The search covers 15 films with (110) faces that contain oxygen and looks for a minimum direct gap of 2.495 eV ± 0.100 eV. Each candidate gets its own PBE calculation in VASP.

From earlier calculations, the candidates have the following mean nearest-neighbour distances:

| candidate | crystal structure | film | mean nearest-neighbour distance (Å) |
|---|---|---|---|
| Sc2Si2O7(110) | C2/m | 5.1 Å | 1.718 |
| HfTiO4(110) | I4_1/amd | 9.6 Å | 1.870 |
| AgBiO2(110) | Pmc2_1 | 3.5 Å | 2.113 |
| Li2O(110) | antifluorite | 13.1 Å | 1.971 |
| BaO(110) | rock salt | 7.9 Å | 2.519 |
| Ba2CaMoO6(110) | Fm-3m | 6.0 Å | 2.108 |
| Y2Si2O7(110) | C2/m | 5.4 Å | 1.746 |
| Lu2Si2O7(110) | C2/m | 15.9 Å | 1.739 |
| LiBO2(110) | I-42d | 7.4 Å | 1.554 |
| TiO2(110) | – | 10 Å, O at the surface | 1.901 |
| Ta2O5(110) | Cmmm | 3.7 Å | 1.897 |
| MgCO3(110) | Pnma | 7.0 Å | 1.433 |
| SnSiO4(110) | I4_1/amd | 9.3 Å | 1.737 |
| Mg3Zn2O5(110) | I4/mmm | 4.3 Å | 2.122 |
| SiGeO4(110) | I4_1md | 6.5 Å | 1.776 |

Earlier results on films with (110) faces that contain oxygen guide the selection. Where the mean nearest-neighbour distance is larger, the minimum direct gap is mostly smaller.

The first candidate is LiBO2(110), with a minimum direct gap of 5.690 eV. That is too high, so the next candidate has a larger mean nearest-neighbour distance: Mg3Zn2O5(110), at 2.122 Å. It gives 2.380 eV. From a straight line through the last two points, the target falls at a mean nearest-neighbour distance of about 2.102 Å. We take Ba2CaMoO6(110) (2.108 Å), the nearest one left, and get 2.530 eV. The result matches the target of 2.495 eV within the tolerance. This is the crystal the search looks for.